Sought here is the biaxial strain in the (001) plane at which Ta2O5 (Cmmm) attains a band gap of 2.33 eV, within 0.01 eV, as calculated with PBE in CP2K. Only the following settings are available for the runs: -3, -1.5, 0, +1.5 and +3 %.

Starting at 0 %, the calculation yields 2.27 eV.

This is below the target, and one run does not show which way to go, so a second run is made at +1.5 %. It gives 2.24 eV.

The last two runs, joined by a straight line, point to about -3.0 %. Taking the nearest setting, -3 %, gives 2.33 eV.

That is close enough to 2.33 eV, so the search stops after three runs.